Selection among crystals that contain gallium by elastic constant C44

Among 11 crystals that contain gallium, we seek a crystal whose elastic constant C44 equals 53.99 GPa to within 2.00 GPa. Candidates are calculated one after the other with SevenNet-l3i5+D3(BJ), using SevenNet.

For each candidate, the table below gives the volume per atom obtained in previous calculations.

```json
[
  {"candidate": "ScAl2GaN4", "structure": "P4mm", "volume per atom (Å³)": 9.380},
  {"candidate": "GaInSb2", "structure": "P3m1", "volume per atom (Å³)": 31.678},
  {"candidate": "Ga2AsP", "structure": "P-4m2", "volume per atom (Å³)": 21.375},
  {"candidate": "GaIn5Se5S", "structure": "P3m1", "volume per atom (Å³)": 28.277},
  {"candidate": "Ga3In2SbAs4", "structure": "R3m", "volume per atom (Å³)": 26.348},
  {"candidate": "AgGaS2", "structure": "I-42d", "volume per atom (Å³)": 21.321},
  {"candidate": "ScGa2InO6", "structure": "R3", "volume per atom (Å³)": 11.026},
  {"candidate": "Ga2CS", "structure": "R3m", "volume per atom (Å³)": 15.745},
  {"candidate": "LiGaSe2", "structure": "I-42d", "volume per atom (Å³)": 22.762},
  {"candidate": "BaGaBH2O3", "structure": "P6_3/m", "volume per atom (Å³)": 12.263},
  {"candidate": "Ga3In2N5", "structure": "R3m", "volume per atom (Å³)": 13.182}
]
```

For crystals that contain gallium, previous calculations indicate that the elastic constant C44 is mostly lower where the volume per atom is larger. The candidates are selected on this basis.

The first candidate is GaIn5Se5S, whose elastic constant C44 comes out as 7.08 GPa. The value lies below the target. Choosing a smaller volume per atom, the next candidate is AgGaS2 at 21.321 Å³, giving 13.57 GPa. The result falls short of the target. The next candidate is therefore Ga3In2N5, whose volume per atom is smaller at 13.182 Å³. Its result is 52.79 GPa. With this result the search among the crystals is complete, after three runs.